Adjustment of the lattice parameter c of Lu2BiN (P4/nmm) through the pressure

The question addressed here is which pressure yields a lattice parameter c of 8.87 Å for Lu2BiN (P4/nmm), within 0.02 Å. It is answered by r2SCAN calculations in the unnamed code. Only the settings 0, 2, 4 and 8 GPa could be sampled in the runs.

Starting at 2 GPa, the calculation yields 8.77 Å. The last value was found to be too low. This points to the side of 0 GPa, because pressure usually shortens the lattice parameters, and a value of 8.88 Å was obtained with that setting.

The target value, 8.87 Å, is thus reached within the tolerance, and the search was stopped. Interpolating between the results, a value of exactly 8.87 Å corresponds to a setting of approximately 0.18 GPa.